### Tuning the mean nearest-neighbour distance of Cu6RhIr (P-6m2) through the pressure

It is to be determined at which pressure a mean nearest-neighbour distance of 2.5467 Å ± 0.0020 Å is obtained for Cu6RhIr (P-6m2). PBEsol calculations are run in GPAW 26.7.0 for this. Runs can be performed at the following settings only: 0, 4, 8 and 12 GPa.

A first run at 0 GPa gives 2.5649 Å. It is known that pressure usually brings the atoms closer together. With the current value too high, the search was therefore moved to 4 GPa, which gave 2.5474 Å. Since the tolerance is satisfied, the search stops at this point, after two runs.